# Target transverse speed of sound of TiV3Co4Si4 (Pm): scan over share of Co replaced by Pd

We searched for the share of Co replaced by Pd that brought the transverse speed of sound of TiV3Co4Si4 (Pm) to 3.05 km/s, within 0.02 km/s, using SevenNet-l3i5 calculations in SevenNet 0.13.0. Calculations were possible only at 25, 50, 75 and 100 %, so the search was restricted to these settings.

A first run was made at 25 %. It gave 3.11 km/s. The first result, obtained at the end of the available range, was too high. Only one direction was left to search, and 75 % was tried next. It gave 2.86 km/s. The results at 25 % and 75 % bracketed the target. A run at 50 %, in between, gave 3.04 km/s. This was within the tolerance, and the search ended there. From interpolation between the runs, the setting for exactly 3.05 km/s was estimated at about 46.4 %.

Each run described above appears in the table that follows, in the order in which it was carried out.

```json
[
  {"share replaced (%)": 25, "transverse speed of sound (km/s)": 3.11},
  {"share replaced (%)": 75, "transverse speed of sound (km/s)": 2.86},
  {"share replaced (%)": 50, "transverse speed of sound (km/s)": 3.04}
]
```